# Search over biaxial strain in the (110) plane for a target band gap of BaCu2O2 (I4_1/amd)

Which biaxial strain in the (110) plane gives BaCu2O2 (I4_1/amd) a band gap of 1.515 eV within 0.020 eV? Calculations with r2SCAN in VASP 6.6.1 answer this. Only -3, -1.5, 0, +1.5 and +3 % can be used as settings for the runs.

The search begins at +1.5 %, with a result of 1.762 eV. With the value too high and only one point so far, the next calculation is placed at -1.5 %, which yields 1.512 eV. With the result this close to 1.515 eV, within the tolerance, no further runs are needed. The search took two runs.